This section determines the share of S replaced by Te at which Zn4Be2Se3S3 (Cm) attains a lattice parameter a of 16.72 Å, within 0.06 Å, using PET-OMat-S calculations carried out in UPET. Calculations are available at 0, 33.3, 66.7 and 100 % and at no other settings.

We begin at 33.3 %, where the calculation yields 16.98 Å.

Too high as it stands, the result leaves open which direction to take, so a second calculation follows at 100 %. It yields 17.87 Å.

According to a straight line through the two most recent results, the target lies at about 14 %. Since the nearest setting available is 0 %, the next run is made there and gives 16.69 Å.

Since this falls within the tolerance, the search is complete.